The biaxial strain in the (001) plane at which ZnS (zinc blende) reaches a target density

At which biaxial strain in the (001) plane does the density of ZnS (zinc blende) come to 4.093 g/cm³? We accept results within 0.007 g/cm³. The calculations use PET-OMat-S in UPET 0.3.1. Only the following settings are possible for the runs: -3.6, -2.4, -1.2 and 0 %.

The first run is at 0 %. It gives 4.004 g/cm³.

It is known that stretching a crystal usually lowers its density. The current value is too low, so the next setting was -2.4 %. This run gave 4.095 g/cm³.

This result is within the tolerance. The search took two runs in total.